The aim was a density of 3.63 g/cm³ for AlAs (zinc blende), within 0.02 g/cm³, by adjusting the pressure. All runs were PBE calculations in Quantum ESPRESSO. Bear in mind that the only settings available for runs are 0, 2, 4 and 6 GPa.

To begin with I did a run at 0 GPa and got 3.59 g/cm³. Because pressure raises the density, a value that is too low tells you which side of the range to search. I therefore went to 4 GPa and got 3.79 g/cm³.

The runs at 0 GPa and 4 GPa lie on either side of the target. A run at 2 GPa, between the two, gave 3.69 g/cm³. So the search ends without a match. The target, 3.63 g/cm³, falls between the results for the neighbouring settings 0 GPa and 2 GPa, and neither is within the tolerance. The closest result is 3.59 g/cm³, for 0 GPa. On a straight line between the two, the target would be met at about 0.8 GPa.